### Locating a target minimum optical phonon frequency for TiO2 (I4_1/amd) by varying the pressure

At what pressure does the minimum optical phonon frequency of TiO2 (I4_1/amd) come to 130 cm⁻¹, within a tolerance of 1 cm⁻¹? This is settled by calculations at the PET-OMAD-S level in UPET 0.3.1. Calculations are, however, available only at 0, 1.5, 3 and 4.5 GPa, so the answer must be drawn from these settings alone.

The first run, at 0 GPa, gives 125 cm⁻¹. At the extreme setting tried first, the value came out too low. This leaves only the settings on one side of it, and of these 3 GPa is the next to be tried, yielding 135 cm⁻¹.

A linear estimate from the last two points places the target near 1.5 GPa, so the next run is at 1.5 GPa, the closest setting available. It gives 130 cm⁻¹. This agrees with the target of 130 cm⁻¹ to within the tolerance, and the search ends after three runs.